## Mean nearest-neighbour distance among crystals that contain titanium

Problem: which of 12 crystals that contain titanium has a mean nearest-neighbour distance of 2.58 Å, to within 0.03 Å? We calculate the mean nearest-neighbour distance with PET-OMAD-S in UPET 0.3.1, one candidate at a time.

The mean atomic mass is already known for every candidate and is listed below.

```
candidate,structure,mean atomic mass (u)
Ca2TiGeN4,I-4,32.1
MgTiB4,Pmmm,19.2
Ti2TaBi,P4/mmm,121.4
TiTaMo2,Heusler,105.2
TiCoCuO4,Imma,33.5
LiTiO2,R-3m,21.7
MgTiH3,Cmcm,15.0
Ti2Ge2SeS,P4mm,58.7
ZrTiO4,Pc,33.8
TiTaSi4,C2/m,56.9
TiPdGe,P4/nmm,75.6
TiAgPtRu,F-43m,113.0
```

For crystals that contain titanium, earlier results suggest a simple rule: a higher mean atomic mass usually means a larger mean nearest-neighbour distance. We let this rule steer the search. We start with TiAgPtRu and obtain 2.69 Å. The value exceeds the target, so TiTaMo2, with a lower mean atomic mass of 105.2 u, comes next and gives 2.74 Å. The result for TiTaMo2 moved away from the target, against the rule of thumb. So the mean atomic mass is not all that counts, and we continue the search. To bring the result down, a candidate with a lower mean atomic mass is needed. The next calculation is for TiPdGe, with a mean atomic mass of 75.6 u, and gives 2.56 Å. The search ends here, since this is the crystal we wanted.